# Adjusting biaxial strain in its plane to reach a set mean nearest-neighbour distance for HfS2 (single layer)

At which biaxial strain in its plane does the mean nearest-neighbour distance of HfS2 (single layer) reach 2.5517 Å, within 0.0020 Å? This is answered with PBEsol calculations in SIESTA. The accessible settings are limited to -1.5, 0, +1.5 and +3 %, and no intermediate values can be run.

At 0 %, the first run gives 2.5293 Å.
So far the result is too low, and stretching a crystal usually moves its atoms apart. This points to +1.5 % as the next setting, which yields 2.5409 Å.
The last two runs, joined by a straight line, put the target near +2.9 %. +3 % is the closest available setting and gives 2.5528 Å.
This is within the tolerance of the target, and the search ends.

For reference, the complete set of runs is collected here in the order they were made.

| strain (%) | mean nearest-neighbour distance (Å) |
|---|---|
| 0 | 2.5293 |
| 1.5 | 2.5409 |
| 3 | 2.5528 |